Among 11 crystals of three elements, one with a transverse speed of sound of 2.097 km/s, within 0.050 km/s, was to be found. Candidates were calculated one at a time with PET-OMAD-S in UPET.

From earlier calculations, the following values of mean nearest-neighbour distance are available for the candidates:

```
candidate  structure  mean nearest-neighbour distance (Å)
LaScP2        P4/mmm                               2.8362
AlCuAg           R3m                               2.5844
Ba4Se3S        Pm-3m                               3.2553
Ga7Sb4As3         Cm                               2.5192
KAg3Cl4        Pm-3m                               2.8104
Si9GeC2           Cm                               2.0715
HgZnTe2         P3m1                               2.6840
Ti2PtW        P4/mmm                               2.7049
KCuTe       P6_3/mmc                               2.8861
In2AuSb2         P-1                               2.8678
Pd4Si3Ge          Pm                               2.4457
```

Earlier results for crystals of three elements show that those with a larger mean nearest-neighbour distance mostly have a lower transverse speed of sound, and this was used to guide the choice of candidates. The search was started with Si9GeC2, which gave 4.636 km/s. Too high a result was obtained, and the next candidate, KCuTe, was picked for its larger mean nearest-neighbour distance of 2.8861 Å. Its result is 2.072 km/s. This crystal is therefore the one that was looked for, and the search was ended there.